Calculations with PBEsol in the unnamed code were used to find the strain along [100] under uniaxial stress at which the volume per atom of Sr2TiSnO6 (I4/m) is 12.462 Å³, within 0.010 Å³. The setting can only take the values -1.6, -0.8, 0, +0.8 and +1.6 %.

At −1.6 % the result is 12.371 Å³.
Current result: too low. Stretching a crystal usually gives it more volume, so the correction points one way, and −0.8 % is the next run. It gives 12.419 Å³.
Fitting a line through the last two results puts the target near −0.08 %. I ran the nearest setting, 0 %: 12.468 Å³.
This meets the target within the tolerance. Total: three runs.

The table below lists every run from this procedure in the order it was carried out.

```
strain (%),volume per atom (Å³)
-1.6,12.371
-0.8,12.419
0,12.468
```